Selection among crystals of space group Cmm2 by density of states near the Fermi level

Problem: from 8 crystals of space group Cmm2, find a crystal with a density of states near the Fermi level of 0.689 states/eV per atom (tolerance 0.009 states/eV per atom). The density of states near the Fermi level is computed with PBE in SIESTA for one candidate at a time.

The mean nearest-neighbour distance of each candidate is known from earlier calculations and is listed below.

| candidate | mean nearest-neighbour distance (Å) |
|---|---|
| TaW2Mo | 2.75 |
| WMo | 2.74 |
| TaNbW2 | 2.76 |
| TaW | 2.77 |
| AlW | 2.70 |
| NbW | 2.77 |
| TiTaW2 | 2.75 |
| TaAgW2 | 2.75 |

The choice is guided by a trend seen in earlier results for crystals of space group Cmm2: where the mean nearest-neighbour distance is larger, the density of states near the Fermi level is mostly higher. The search begins with TaAgW2, and the result is 0.603 states/eV per atom. The result is below the target. The next candidate should have a larger mean nearest-neighbour distance, and TaNbW2 (mean nearest-neighbour distance 2.76 Å) gives 0.692 states/eV per atom. Since this value is within the tolerance of the target, the crystal is the one sought, found after two runs.